# Target ionisation energy of GaSe (P6_3/mmc) and the number of layers that yields it

Calculations with LDA in CP2K determine at which number of layers the ionisation energy of GaSe (P6_3/mmc) comes to 5.37 eV within 0.03 eV. A preceding relaxation with PBE+D3(BJ) provides the crystal structures used here. The available settings are limited to 1, 2, 3 and 4 layers.

We start at 4 layers and obtain 5.28 eV.

The result at the extreme setting lies below the target, which leaves settings on a single side. Of these, 3 layers is the next to run, and it returns 5.37 eV.

This value is within the tolerance, which ends the search.